### Finding the share of Si replaced by Bi that gives SiGe (zinc blende) a chosen lattice parameter a

The task is to find the share of Si replaced by Bi at which SiGe (zinc blende) has a lattice parameter a of 5.594 Å, within 0.005 Å. The calculations use PBEsol in GPAW. Results can be obtained at 0, 3.7, 6.25 and 12.5 % only.

The search starts at 0 %. The result is 5.557 Å.

The first run used a setting at one end of the range. Its value was too low. Only settings on one side remain. The next run uses 6.25 %. It gives 5.595 Å.

This is within the tolerance. The search ends.